Thickness of a film with (11-20) faces required for a target band gap in BeO (wurtzite)

For BeO (wurtzite), the thickness of a film with (11-20) faces giving a band gap of 6.706 eV, within 0.040 eV, was sought. The runs used PBEsol+D3 in GPAW. All crystals were taken in structures that had already been relaxed with PBEsol. Runs were available for 4, 5.4, 6.7 and 8.1 Å, and only for these.

The first run, at 4 Å, gave 5.950 eV. The first run used a setting at one end of the range and gave a value that was too low. The search therefore moved to the only side left and tried 5.4 Å, which gave 6.484 eV. The direction was right but the target was not yet reached, so a run at 6.7 Å followed, giving 6.487 eV. A further step in the same direction, to 8.1 Å, gave 6.702 eV. This lay close enough to 6.706 eV, and the search was ended after four runs.